### Selecting from crystals of the WC type by minimum optical phonon frequency

Which of 12 crystals of the WC type has a minimum optical phonon frequency of 523.7 cm⁻¹, within 20.0 cm⁻¹? To find out, we calculate the minimum optical phonon frequency of one candidate after another with PET-OMat-S in UPET 0.3.1.

For each candidate, the mean nearest-neighbour distance is already known from previous calculations. The values are:

```
candidate  mean nearest-neighbour distance (Å)
MoP                                     2.4590
VN                                      2.0632
RuMo                                    2.7346
CuRh                                    2.6523
AlRh                                    2.5696
WC                                      2.2107
VC                                      2.1042
TaCu                                    2.7988
ErSc                                    3.3431
NbN                                     2.2470
ZrSe                                    2.7571
ZrTe                                    2.9287
```

The choice of candidates is guided by earlier results for crystals of the WC type, in which a larger mean nearest-neighbour distance mostly came with a lower minimum optical phonon frequency.

1. Starting with TaCu, we obtain a minimum optical phonon frequency of 111.0 cm⁻¹.
2. This is too low, so a crystal with a smaller mean nearest-neighbour distance is next: VN, whose mean nearest-neighbour distance is 2.0632 Å. It gives 569.4 cm⁻¹.
3. Following a straight line through the last two results, the target should lie near a mean nearest-neighbour distance of 2.1365 Å. The closest remaining candidate, VC at 2.1042 Å, gives 508.7 cm⁻¹.

Since this is within the tolerance of the target, no further crystals need to be examined.